# Screening crystals of space group Imm2 that contain arsenic by effective hole mass

The question was which of 9 crystals of space group Imm2 that contain arsenic has an effective hole mass of 0.12 mₑ, within 0.01 mₑ. The effective hole mass had to be calculated with LDA in VASP for one candidate at a time.

Earlier calculations provide the band gap for all of the candidates, which I list here.

```
candidate,band gap (eV)
Al3Sb2As,0.93
Al2GaAs3,1.30
Al3AsP2,1.32
Ga3SbAsP,0.29
Al2GaSb2As,0.47
B3SbAsP,0.48
Al3As2P,1.30
Al2Ga2InAs5,0.70
GaIn2AsP2,0.54
```

To choose the next candidate, I relied on earlier results for crystals of space group Imm2 that contain arsenic: those with a larger band gap mostly show a larger effective hole mass.

For GaIn2AsP2, the first candidate, the result was 0.10 mₑ. The result being too low, the next candidate was Al2Ga2InAs5, which has a larger band gap (0.70 eV). It gave 0.13 mₑ. This crystal is therefore the one sought, found after two runs.